This search looks for a crystal with a mean nearest-neighbour distance of 3.4595 Å, within 0.0400 Å, among 13 crystals of two elements. The mean nearest-neighbour distance is calculated with PET-OMat-S in UPET, one candidate at a time. The search uses the known mean atomic mass of each candidate, given below.

| candidate | mean atomic mass (u) |
|---|---|
| AgTe (Pnma) | 118 |
| WB (Cmcm) | 97 |
| Ca2N (R-3m) | 31 |
| InSe (NiAs type) | 97 |
| SiO2 (P4_32_12) | 20 |
| MgSb (Pbca) | 73 |
| Co2Ir (Immm) | 103 |
| WSi2 (P6_222) | 80 |
| Ba2Bi3 (Immm) | 180 |
| GaSn (NiAs type) | 94 |
| Ni3Pd (P-3m1) | 71 |
| Al2Ru (Pnma) | 52 |
| NbC (rock salt) | 52 |

Earlier results cover crystals of two elements. They show that a higher mean atomic mass mostly comes with a larger mean nearest-neighbour distance. The workflow uses this to pick candidates.

MgSb is calculated first. It gives 2.8626 Å. Since the value is too low, the next crystal needs a higher mean atomic mass. AgTe has a mean atomic mass of 118 u. Its calculated value is 2.8339 Å. The result for AgTe moved away from the target, against the rule of thumb. So the mean atomic mass is not all that counts. The search continues. Since the value is too low, the next crystal needs a higher mean atomic mass. Ba2Bi3 has a mean atomic mass of 180 u. Its calculated value is 3.4491 Å. Its result matches the target of 3.4595 Å within the tolerance. This crystal is the one sought.